Crystals of space group R-3c that contain oxygen with a desired band gap

The target is a band gap of 4.970 eV within 0.100 eV. Candidates are 11 crystals of space group R-3c that contain oxygen, calculated successively with WC in GPAW. Known values of mean atomic mass for all candidates are given below.

| candidate | mean atomic mass (u) |
|---|---|
| ZnCO3 | 25.08 |
| AlBO3 | 17.16 |
| MgCO3 | 16.86 |
| LuGaO3 | 58.54 |
| Ga2O3 | 37.49 |
| ScBO3 | 20.75 |
| GaBO3 | 25.71 |
| YGaO3 | 41.33 |
| CaCO3 | 20.02 |
| In2O3 | 55.53 |
| InBO3 | 34.73 |

For crystals of space group R-3c that contain oxygen, earlier results link a higher mean atomic mass mostly to a smaller band gap. This guides the selection.

We start with LuGaO3, whose band gap comes out as 3.474 eV. Since the value lies below the target, we turn to YGaO3, whose mean atomic mass is lower at 41.33 u. It gives 3.789 eV. The result falls short of the target. Next is ZnCO3, with a lower mean atomic mass of 25.08 u, which yields 3.673 eV. Contrary to the rule of thumb, ZnCO3 moved the result away from the target. The mean atomic mass alone does not decide, and the search goes on. To raise the result, the next candidate has a lower mean atomic mass: MgCO3 at 16.86 u, yielding 5.032 eV. This is the crystal sought, found after four runs.